# Identifying a candidate with the required effective hole mass among crystals of three elements

Using the unnamed code with PBE+D3(BJ), the effective hole mass is calculated for candidates from 10 crystals of three elements, one at a time, until one reaches 0.7 mₑ within 0.1 mₑ.

Earlier calculations give the following values of band gap for the candidates.

\begin{tabular}{lr}
\hline
candidate & band gap (eV) \\
\hline
ZrSeS (P3m1) & 0.42 \\
AgSbBr4 (P3m1) & 1.13 \\
WTeS (Cm) & 0.89 \\
Mo4Se3S5 (P3m1) & 0.50 \\
GaInS2 (P6\_3mc) & 0.97 \\
W4Te3S5 (Cm) & 0.68 \\
WSeS (P6\_3mc) & 0.81 \\
Hf2Se3S (P-3m1) & 0.34 \\
Hf3SeS5 (Cm) & 0.74 \\
VBrCl (Cm) & 1.24 \\
\hline
\end{tabular}

In earlier work on crystals of three elements, those with a larger band gap were mostly found to have a larger effective hole mass. Candidates are picked with this in mind.

Hf3SeS5 is taken first, and its effective hole mass is 0.4 mₑ. This is too low, so a crystal with a larger band gap comes next: WTeS, whose band gap is 0.89 eV. It gives 1.1 mₑ. Linear estimate from the last two results: band gap about 0.80 eV. Closest remaining candidate: WSeS, at 0.81 eV. Result: 0.7 mₑ. This crystal is therefore the one being looked for.